### ZrHfCN (P4/mmm): pressure required for a target density

We seek the pressure at which the density of ZrHfCN (P4/mmm) reaches 10.27 g/cm³ within 0.01 g/cm³, using calculations with PBEsol in VASP. Computations were restricted to 0, 1.5, 3 and 4.5 GPa.

We start at 0 GPa, which gives 10.21 g/cm³. As pressure raises the density and the result so far is too low, the search moves to 3 GPa, giving 10.33 g/cm³. From a straight line through the last two results, the target lies at about 1.5 GPa. We run at 1.5 GPa, the nearest setting available, and obtain 10.27 g/cm³. This is within tolerance of the target, and the search ends.